Which of 11 crystals of space group Cmcm that contain oxygen has a density of 6.3 g/cm³, within 0.2 g/cm³? We calculate the density one candidate at a time with r2SCAN in VASP.

Below is the mean atomic mass for all candidates, known before the search starts.

```
candidate	mean atomic mass (u)
Li2CrO4	18.55
MgHf2O5	57.66
BaSO4	38.90
Ca4BiAsO	65.74
CaPdS2O	45.32
La3NbO7	56.51
Hf2ZnO5	62.79
CaRhO3	38.20
Y2HfO5	54.54
La3TaO7	64.52
MnSO4	25.17
```

Earlier results for crystals of space group Cmcm that contain oxygen show that those with a higher mean atomic mass mostly have a higher density, which helps choose where to look next.

Our first calculation is for Li2CrO4 and gives 2.9 g/cm³. Too low a value calls for a higher mean atomic mass. The candidate Y2HfO5, with 54.54 u, is calculated next and gives 5.9 g/cm³. A linear estimate based on the last two results gives a mean atomic mass of roughly 59.34 u. Among those left, MgHf2O5 is closest at 57.66 u. Its result is 7.3 g/cm³. Following a straight line through the two latest results, we aim for a mean atomic mass of about 55.43 u. That points to La3NbO7 (56.51 u), which gives 6.3 g/cm³. That fits the target of 6.3 g/cm³, so this crystal is the answer.